Finding a target change in volume per atom among cadmium-doped crystals

The search covers 10 cadmium-doped crystals. Target: a change in volume per atom of 0.6 %, within 0.1 %. Each run is one PET-OMat-S calculation in UPET for one candidate.

Earlier calculations give the distance to the site's neighbours of each candidate:

\begin{tabular}{lrrr}
\hline
candidate & crystal structure & defect & mean distance to neighbours (Å) \\
\hline
AlIn2BN4 & I-4 & Cd-doped, cell of 40 atoms & 2.2957 \\
Ga2AsP & P3m1 & Cd-doped, cell of 36 atoms & 2.5922 \\
ZnHgS2 & P3m1 & Cd-doped, cell of 36 atoms & 2.5782 \\
Ga2InN3 & Cm & Cd-doped, cell of 24 atoms & 2.2207 \\
InAu2Bi & P-6m2 & Cd-doped, cell of 32 atoms & 2.9635 \\
AlIn5P6 & P-4m2 & Cd-doped, cell of 48 atoms & 2.5746 \\
LaYAl2O6 & R32 & Cd-doped, cell of 40 atoms & 2.2020 \\
Al7GaN8 & Cmmm & Cd-doped, cell of 32 atoms & 2.2293 \\
MgW & Cmmm & Cd-doped, −1\% biaxial strain in the (010) plane, cell of 36 atoms & 2.9908 \\
AlGa2In2Sb5 & R3m & Cd-doped, cell of 40 atoms & 2.8168 \\
\hline
\end{tabular}

Among cadmium-doped crystals, earlier results link distance to the site's neighbours and change in volume per atom: those with a larger distance to the site's neighbours mostly have a smaller change in volume per atom. This helps us pick.

We calculate Cd-doped InAu2Bi first. It gives −0.3 %. Since the result is too low, we choose a crystal with a smaller distance to the site's neighbours. This is Cd-doped Ga2AsP, at 2.5922 Å. Its result is 1.1 %. A straight line through the last two results puts the target at a distance to the site's neighbours of about 2.7248 Å. Of the remaining candidates, Cd-doped AlGa2In2Sb5 comes nearest (2.8168 Å). It gives 0.6 %. The target of 0.6 % is met by Cd-doped AlGa2In2Sb5, with 0.6 %.